**Finding the biaxial strain in the (0001) plane that gives ScAuO2 (P6_3/mmc) the wanted volume per atom**

Question: at which biaxial strain in the (0001) plane does ScAuO2 (P6_3/mmc) reach a volume per atom of 13.9 Å³, to within 0.1 Å³? The answer comes from PBEsol calculations run in GPAW. Runs exist for -1.5, 0, +1.5 and +3 % and for no other settings.

We start at 0 %, which gives 13.6 Å³.
The value so far is too low. Since stretching a crystal usually gives it more volume, the next setting to try is +3 %, which gives 14.2 Å³.
A linear estimate from the last two runs points to about +1.5 %. We use +1.5 %, the closest setting available, and get 13.9 Å³.
This lands within the tolerance around the target of 13.9 Å³, so no further runs are needed.